## Matching a target effective electron mass within crystals of space group R-3m

We calculate the effective electron mass of 11 crystals of space group R-3m one by one with LDA in FLEUR MaX-R8.1 until one reaches 0.411 mₑ within 0.007 mₑ. We relax the crystal structures with PBE before these calculations. The candidates and their minimum direct gaps, known from earlier calculations, appear in the table.

```
candidate  minimum direct gap (eV)
BaSrF4                         6.2
NaBiO2                         1.5
LiAsO2                         1.6
SiGe5N8                        2.0
Hf5SiN8                        1.1
KBiO2                          1.6
NaLuS2                         3.1
KLuS2                          3.0
CsLuS2                         2.5
RbLuS2                         2.8
Ba2TeO                         1.4
```

Earlier results for crystals of space group R-3m show that those with a larger minimum direct gap mostly have a larger effective electron mass, and this guides the choice.

The first candidate is KBiO2, and its effective electron mass comes out at 0.342 mₑ.

The result is too low, so we move to a crystal with a larger minimum direct gap: KLuS2, with 3.0 eV. It gives 0.517 mₑ.

By linear estimate from the last two results, the target lies near a minimum direct gap of 2.2 eV. The closest remaining candidate, SiGe5N8 at 2.0 eV, gives 0.412 mₑ.

The result identifies this crystal as the one sought, which completes the search.